Finding the pressure that gives ZrTa3Nb4N8 (P3m1) a target density

Calculations with r2SCAN in VASP 6.6.1 are used to find the pressure at which ZrTa3Nb4N8 (P3m1) has a density of 10.837 g/cm³, within 0.020 g/cm³. Runs are available only at the following settings: 0, 3, 6, 9 and 12 GPa.

The search starts at 12 GPa, where the result is 11.112 g/cm³. The current value is too high. Since pressure raises the density, the next run uses 9 GPa, which gives 11.025 g/cm³.

A straight line through the last two runs reaches the target at about 2.5 GPa. The nearest available setting is 3 GPa, which gives 10.840 g/cm³. This is within the tolerance of the target, and the search ends after three runs.

Each run mentioned so far is listed below, ordered by the time it was made.

| pressure (GPa) | density (g/cm³) |
|---|---|
| 12 | 11.112 |
| 9 | 11.025 |
| 3 | 10.840 |